## Finding the strain along [001] under uniaxial stress that gives YRu2P2 (I4/mmm) a target density

This page tracks a search for the strain along [001] under uniaxial stress that brings the density of YRu2P2 (I4/mmm) to 7.58 g/cm³ within 0.01 g/cm³, with each run done in the unnamed plane-wave code at the r2SCAN level. Only the settings -2, -1, 0, +1 and +2 % are available for runs, so the search is limited to these.

Starting from 0 %, the result is 7.54 g/cm³. Our current value is too low. Physics points the way here: stretching a crystal usually lowers its density. Following that, we moved to -2 % and obtained 7.63 g/cm³.

The linear estimate from the last two runs is about -0.9 %. The closest setting we can use is -1 %, which yields 7.58 g/cm³. With that, the result sits within the tolerance of the target, and the search closes after three runs.